Here is how I searched 9 crystals that contain oxygen for an effective electron mass of 1.68 mₑ, within 0.06 mₑ. The runs used rev-vdW-DF2 in CP2K, one candidate at a time. Before these runs, the structures were relaxed with a different method, r2SCAN.

Below is what earlier calculations give for the minimum direct gap of each candidate.

```
candidate          structure  minimum direct gap (eV)
Na2MoO4               spinel                      4.5
LaYAl2O6                Imm2                      4.1
Ba3ZrTi2O9              Pmm2                      2.5
CaTiO3      cubic perovskite                      2.3
GeSnO4                  Pnc2                      1.4
In2Ge2O7               Fd-3m                      1.5
Ba2ZrSnO6              Fm-3m                      4.1
In2Sn2O7               Fd-3m                      0.6
YNbO4                   P2_1                      2.9
```

Earlier results for crystals that contain oxygen show that those with a larger minimum direct gap mostly have a larger effective electron mass. I used that to pick the next candidate. The first run was for Na2MoO4. It gave an effective electron mass of 4.43 mₑ. Too high. Next was In2Ge2O7, with a smaller minimum direct gap of 1.5 eV. The result was 0.19 mₑ. A straight line through the two latest results hits the target at a minimum direct gap of about 2.6 eV. The best match left is Ba3ZrTi2O9, at 2.5 eV, and it gave 0.70 mₑ. Too low. Next was YNbO4, with a larger minimum direct gap of 2.9 eV. The result was 1.66 mₑ. That matches 1.68 mₑ within the tolerance. This is the one. It took four runs.